The task is to find, among 14 crystals of space group I-4, one with a minimum optical phonon frequency of 87 cm⁻¹ ± 6 cm⁻¹. The candidates are calculated one after another with PET-OMat-S+D3(BJ) in UPET.

Earlier calculations give the following values of volume per atom for the candidates.

\begin{tabular}{lr}
\hline
candidate & volume per atom (Å³) \\
\hline
ZnAgPS4 & 21.5 \\
TiCu2PbSe4 & 24.5 \\
MgCdPb2P4 & 26.4 \\
MgCdSn2As4 & 27.9 \\
AlGa4As5 & 22.9 \\
Cu2SiPbSe4 & 24.2 \\
Al4SeC2S & 15.7 \\
CsZnPS4 & 29.3 \\
Ga4SbAs5 & 25.0 \\
ZnAlGaSe4 & 23.7 \\
HfSi5N8 & 10.5 \\
Cu2SnPbSe4 & 26.4 \\
YAlGa2N4 & 12.6 \\
TiSi5N8 & 10.1 \\
\hline
\end{tabular}

For crystals of space group I-4, earlier results suggest that a larger volume per atom usually comes with a lower minimum optical phonon frequency, so the choice follows that trend.

1. For CsZnPS4, chosen first, the result is 17 cm⁻¹.
2. The value is too low. Moving to a smaller volume per atom, we calculate AlGa4As5, whose volume per atom is 22.9 Å³, and obtain 84 cm⁻¹.

Its result lies within the tolerance, so this is the crystal that was looked for.